To find a band gap of 3.03 eV within 0.10 eV among 12 crystals that contain tin, the candidates are calculated one by one with HSEsol in the unnamed code. All calculations start from structures relaxed beforehand with rVV10. The candidates and their known mean atomic mass are listed in the table below.

```
candidate    structure  mean atomic mass (u)
TiSnSe2S2         P3m1                  64.8
Sn4TeSeS2           Pm                  93.2
WSnSe2S2          P3m1                  87.4
VSnAs2Cl2         P2/m                  65.1
BeSnS2           P-6m2                  48.0
GeSnS4           P-3m1                  53.3
Ba2TiSnO6       P4/mmm                  53.7
PtSn2Se3S3          Cm                  85.1
MoSnSe2S2           Cm                  72.8
Re2Sn2Te7Se       P3m1                 131.8
GeSnO4           P-3m1                  42.6
SnS2         CdI2 type                  60.9
```

Among crystals that contain tin, a higher mean atomic mass mostly goes with a smaller value of band gap, according to earlier results. The search makes use of this. For WSnSe2S2, the first candidate, the calculation gives 0.00 eV. This result is too low, so the next candidate has a lower mean atomic mass: GeSnO4, with 42.6 u. It gives 3.01 eV. This is the crystal that was looked for, and the search ends.